At which pressure does YAgO2 (P6_3/mmc) have an electronic permittivity of 4.81, to within 0.01? We address this with r2SCAN calculations in the unnamed code. Only the settings 0, 4, 8, 12 and 16 GPa were available for the runs.

We begin at 0 GPa. The result is 4.60. Since the first setting lies at one end of the range, a result that is too low leaves only one side open. The search moves to 8 GPa. This run gives 4.74. By a linear estimate, the target lies at roughly 12.0 GPa. The run is made at 12 GPa, the nearest available setting. It returns 4.81. This value meets the target of 4.81 within the tolerance. The search is complete.